**The biaxial strain in the (001) plane at which Ir (fcc) attains a prescribed density of states near the Fermi level**

At which biaxial strain in the (001) plane does the density of states near the Fermi level of Ir (fcc) come to 0.909 states/eV per atom, within a tolerance of 0.006 states/eV per atom? Calculations with LDA, carried out in VASP, are used to answer this. Runs were possible at -1.5, 0, +1.5 and +3 % only, and the discussion below is confined to these settings.

Beginning at 0 %, the first run returns 0.891 states/eV per atom. This value is below the target, and a single run does not reveal in which direction the setting should change. A second calculation is therefore made at +3 %, giving 0.966 states/eV per atom. Since the results at 0 % and +3 % bracket the target, an intermediate setting, +1.5 %, is chosen next. The result is 0.922 states/eV per atom. The search ends without a setting that meets the tolerance. The settings 0 % and +1.5 % are adjacent, and their results enclose the target of 0.909 states/eV per atom, but both lie outside the permitted deviation. The closest result is that of +1.5 %, namely 0.922 states/eV per atom. Interpolating linearly between the two gives an estimate of about +0.9 %.

The runs described above are collected in the table below, in the order in which they were carried out.

| strain (%) | DOS within 0.2 eV of the Fermi level (states/eV per atom) |
|---|---|
| 0 | 0.891 |
| 3 | 0.966 |
| 1.5 | 0.922 |